**The biaxial strain in the (0001) plane at which TiSe2 (CdI2 type) reaches a target volume per atom**

This section records a search for the biaxial strain in the (0001) plane that brings the volume per atom of TiSe2 (CdI2 type) to 21.77 Å³, with a tolerance of 0.03 Å³. All runs use vdW-DF-cx in SIESTA. Calculations are available only at the following settings: -1, -0.5, 0, +0.5 and +1 %.

The first run, at 0 %, gives 21.62 Å³. It is known that stretching a crystal usually gives it more volume. With the current value too low, the next run therefore uses +0.5 % and returns 21.77 Å³. This value is acceptable, being within the tolerance, and the search concludes with two runs in all.